The question is which of 14 crystals that contain tin has a shear modulus of 34.36 GPa within 2.00 GPa. To answer it, we calculate the shear modulus with MACE-MPA-0 in MACE, taking the candidates one by one.

The table below gives the mean nearest-neighbour distance of every candidate, taken from earlier calculations.

| candidate | structure | mean nearest-neighbour distance (Å) |
|---|---|---|
| Ni2CuSn | Cmcm | 2.553 |
| Cd2SiSnN4 | Pc | 1.969 |
| BaSnTeO2 | P4/mmm | 2.579 |
| Zn3Al2SnO8 | Cm | 1.947 |
| Ge2Sn | P6/mmm | 2.950 |
| SiGeSnPb2C3 | Pmm2 | 2.155 |
| Zr3Sn2Pb5O15 | R3m | 2.137 |
| ZrHf2SnO8 | P1 | 2.061 |
| HfSn3Se8 | Cmmm | 2.767 |
| Ge5Sn7 | P3m1 | 2.656 |
| ZnCdSnO4 | Imma | 2.086 |
| Ag2AuSn | Pmm2 | 2.974 |
| Zn2SnO4 | spinel | 2.038 |
| InAuSn | I4/mmm | 2.889 |

Within crystals that contain tin, earlier results show that a lower shear modulus is mostly found together with a larger mean nearest-neighbour distance, and we let this guide the choice. Beginning with HfSn3Se8, we find a shear modulus of 8.91 GPa. To raise the result, a candidate with a smaller mean nearest-neighbour distance is selected: SiGeSnPb2C3 (2.155 Å), giving 34.12 GPa. Since this is within the tolerance of the target, this crystal is the one we were looking for.